I want to find the share of La replaced by Y at which La3TaO7 (Cmcm) has a volume per atom of 13.6 Å³, to within 0.1 Å³. The runs use r2SCAN in VASP. The calculations can be set up at 0, 16.7, 66.7, 83.3 and 100 %, and at no other settings.

I start at 16.7 %, which gives 14.7 Å³.

That is higher than wanted. A second run at 0 %, to find the direction, gives 15.0 Å³.

The straight line through the two latest points crosses the target at roughly 78 %. At 83.3 %, the nearest setting, the value is 13.4 Å³.

A linear estimate from the last two points puts the target near 73 %. I run at 66.7 %, the closest setting, and get 13.7 Å³.

The result is within the tolerance, so no further runs are needed. The search took four runs in total.

The table below lists all runs described above, in the order in which they were made.

```
share replaced (%)	volume per atom (Å³)
16.7	14.7
0	15.0
83.3	13.4
66.7	13.7
```